Take SrSnO3 (cubic perovskite). Which pressure gives it a density of 6.376 g/cm³, to within 0.020 g/cm³? We'll find out by running r2SCAN in VASP 6.6.1. The choices are 0, 2.5, 5 and 10 GPa. Those are the only settings we can run.

At 0 GPa, the result is 6.294 g/cm³. That's our starting point. The last value was too low. We know pressure raises the density. That tells us the side to search. 5 GPa is next, and it gives 6.470 g/cm³.

A linear estimate from the last two runs says about 2.3 GPa. Closest available is 2.5 GPa. It gives 6.384 g/cm³. Close enough to 6.376 g/cm³. We can stop.